**Share of Ag replaced by Na required for a target linear thermal expansion coefficient at 300 K in AgCl (rock salt)**

This search finds the share of Ag replaced by Na for which AgCl (rock salt) reaches a linear thermal expansion coefficient at 300 K of 26.67 ×10⁻⁶/K, with a tolerance of 0.60 ×10⁻⁶/K. Runs use PBEsol in Quantum ESPRESSO. Calculations can be set up at 0, 25, 50 and 100 % and at no other settings.

Starting at 100 % gives 38.07 ×10⁻⁶/K. The first run already used a setting at the end of the range, and its value came out too high. That leaves only the settings on one side of it, so the next run uses 25 %. It gives 30.95 ×10⁻⁶/K.

The step moved toward the target but fell short, so 0 % is next: 26.41 ×10⁻⁶/K. The target is met within the tolerance, which ends the search.